# Screening of crystals of four elements for a target electronic permittivity

Which of 12 crystals of four elements has an electronic permittivity of 2.47, within 0.10? Candidates were calculated one at a time using r2SCAN in the unnamed code.

From earlier calculations, the band gap was available for every candidate:

```
candidate          band gap (eV)
Zr2HfTiO8 (I-42m)          3.910
Zn2GaCuS4 (I-42m)          1.748
Sc2AlIn3N6 (Cm)            1.590
Zn3Be3TeSe5 (Cm)           2.483
Na2MgC2O6 (R-3)            5.281
Sc3Ga2InN6 (Cm)            1.706
BaMgSO (Cmcm)              3.022
La2MgGeO6 (R-3)            4.885
YInCO (P6_3mc)             1.445
YAlGa4N6 (Cm)              2.598
YScV2O8 (I-4)              2.860
Al2Ga3InN6 (P31m)          2.564
```

The candidates were ordered using a trend found in earlier results for crystals of four elements: those with a larger band gap mostly had a lower electronic permittivity.

The first candidate was YScV2O8, with an electronic permittivity of 5.06.

Too high. The next candidate, La2MgGeO6, had a larger band gap (4.885 eV) and gave 4.38.

The value was above the target. Na2MgC2O6 followed, with a larger band gap of 5.281 eV, and yielded 2.41.

This crystal satisfied the criterion, and the search was closed.